## Data on CdO (rock salt): Poisson's ratio versus share of Cd replaced by Zn

The aim here is to find the share of Cd replaced by Zn at which the Poisson's ratio of CdO (rock salt) reaches 0.334 within 0.001, using r2SCAN calculations in the unnamed code. Runs are available at 0, 25, 50, 75 and 100 % and at no other settings, which means the setting in question can only be one of these.

The initial run is made at 50 % and gives 0.337.

Since the value is too high and one run cannot indicate the direction, a second calculation is carried out at 75 %, with a result of 0.334.

That is close enough to 0.334 to fall within the tolerance, and no further runs were needed.